TaSn3Se8 (single layer): which biaxial strain in its plane gives a film height of 3.183 Å, to within 0.005 Å? Calculations with PET-OMat-S in UPET should answer this. Calculations are limited to the settings 0, +1, +2 and +3 %.

First run at 0 %: 3.218 Å. An end setting was used first and its value is too high. Only one side is left to search, and +1 % comes next, with 3.182 Å.

This is close enough to 3.183 Å, so the search ends here, after two runs. The runs, interpolated, would give exactly 3.183 Å at about +0.97 %.